**Strain along [010] under uniaxial stress as a control on the onset of strong absorption of SnS (Cmcm)**

We ask at which strain along [010] under uniaxial stress the onset of strong absorption of SnS (Cmcm) reaches 1.265 eV, within 0.005 eV, and answer this with calculations using rev-vdW-DF2 in VASP. We restrict the runs to -1.6, -0.8, 0, +0.8 and +1.6 %, and no intermediate settings are computed.

The first run, at 0 %, gives 1.281 eV. This is too high, and a single run does not show which way to go, so a second run follows at +0.8 %. It gives 1.308 eV. The linear estimate from the last two runs points to about −0.47 %. We run the nearest available setting, −0.8 %, and obtain 1.262 eV. With this result inside the tolerance, the search concludes.